Here is the question. Which of these 8 crystals of space group Cmcm that contain hydrogen has a band gap of 9.0 eV, within 0.2 eV? We calculate the band gap one candidate at a time, with PBE in VASP 6.6.1.

We do know the mean atomic mass of every candidate. The table lists it:

| candidate | mean atomic mass (u) |
|---|---|
| NaH2 | 8.34 |
| CaH | 20.54 |
| BeH2 | 3.68 |
| NaH | 12.00 |
| DyAgH2 | 68.10 |
| H | 1.01 |
| GaH | 35.37 |
| H2Se | 27.00 |

Among crystals of space group Cmcm that contain hydrogen, earlier results link the two properties. A higher mean atomic mass mostly comes with a smaller band gap. That guides the next choice.

1. The search begins with NaH2. Its band gap is 0.0 eV.
2. Too low. We move to H, whose mean atomic mass is lower at 1.01 u. That gives 9.1 eV.

This meets 9.0 eV within the tolerance. So the search has found its crystal.